For LiCl (rock salt), the biaxial strain in the (110) plane is varied until the minimum direct gap comes within 0.020 eV of 9.075 eV, with each setting calculated in ABINIT at the G0W0@PBE level. Relaxed structures from PBEsol served as input for the calculations reported here. Calculations can be performed only at 0, +0.8, +1.6 and +2.4 %.

The initial setting is 0 %, for which the calculation gives 9.189 eV. The first run was made at the extreme setting of the range, and the value obtained there was too high. Only settings on one side remain, so +1.6 % is run next. It gives 8.972 eV. A linear estimate places the target at about +0.84 %. Since +0.8 % is the nearest setting available, the next run is made there, with a result of 9.081 eV. This result is accepted as within the tolerance, and the search is concluded.